Our target is a maximum atomic spin moment of 2.691 μB for FeCu2SnS4 (Fmm2), within 0.004 μB. We vary the biaxial strain in the (100) plane and calculate each setting with LDA in GPAW. At present the workflow accepts just the settings 0, +1.5, +3 and +4.5 %.

We start at 0 % and get 2.646 μB. Because the first run starts at the end of the available range and falls short of the target, the search continues only on the remaining side. Setting +3 % follows and yields 2.724 μB. A linear estimate from the last two runs puts the target near +1.7 %. We run the nearest available setting, +1.5 %, and get 2.694 μB. The result matches 2.691 μB within the tolerance, and the search stops after three runs.